Using r2SCAN in the unnamed plane-wave code, candidates from 11 crystals of three elements are calculated in turn to find a refractive index of 2.426, within 0.050.

Earlier calculations give the band gap of every candidate:

<table>
<tr><th>candidate</th><th>structure</th><th>band gap (eV)</th></tr>
<tr><td>KTaO3</td><td>R-3</td><td>5.1</td></tr>
<tr><td>RbBF4</td><td>Cmcm</td><td>8.4</td></tr>
<tr><td>MgSiO3</td><td>Cmcm</td><td>6.0</td></tr>
<tr><td>CdSnO3</td><td>R-3</td><td>1.8</td></tr>
<tr><td>Bi2SO2</td><td>Pnnm</td><td>1.2</td></tr>
<tr><td>SrMgC4</td><td>Cmmm</td><td>2.3</td></tr>
<tr><td>ZnSiP2</td><td>I-42d</td><td>1.5</td></tr>
<tr><td>AlI3O9</td><td>P6_3</td><td>4.0</td></tr>
<tr><td>ZrGeO4</td><td>I4_1/amd</td><td>5.1</td></tr>
<tr><td>LiCoO2</td><td>R-3m</td><td>1.9</td></tr>
<tr><td>Mg3ZnO4</td><td>Pm-3m</td><td>3.0</td></tr>
</table>

Guide for the choice: in earlier results for crystals of three elements, band gap and refractive index mostly move in opposite directions, a larger band gap with a lower refractive index.

Bi2SO2 is calculated first and gives 3.033. Since the value is too high, Mg3ZnO4 is tried next for its larger band gap of 3.0 eV. It gives 1.853. The last two results give a linear estimate of about 2.1 eV for the band gap. Among the remaining crystals SrMgC4 is closest, at 2.3 eV. It gives 1.851. SrMgC4 breaks the rule of thumb: its result lies further from the target. The band gap does not settle everything, and the search continues. To raise the result, the next crystal has a smaller band gap: ZnSiP2, at 1.5 eV. Its calculation gives 3.080. A straight line through the last two results puts the target at a band gap of about 1.9 eV. Of those left, LiCoO2 comes nearest (1.9 eV) and gives 2.457. Found after five runs: this crystal is within the tolerance of the target value.